At which biaxial strain in the (001) plane does the density of Y3ZnTlP4 (P-43m) reach 4.254 g/cm³, within 0.007 g/cm³? This is answered here by calculations with PET-OMAD-S in UPET. The data set covers the settings -1.6, -0.8, 0, +0.8 and +1.6 % and no others.

A first calculation at -0.8 % yields 4.237 g/cm³. Because stretching a crystal usually lowers its density, a result that is too low tells us which side to search on. The next run uses -1.6 % and gives 4.273 g/cm³. The target of 4.254 g/cm³ lies between the results for -1.6 % and -0.8 %, which are neighbouring settings, but neither result is within the tolerance. The closer of the two is -0.8 %, at 4.237 g/cm³. A straight line between the two results reaches the target at about -1.18 %.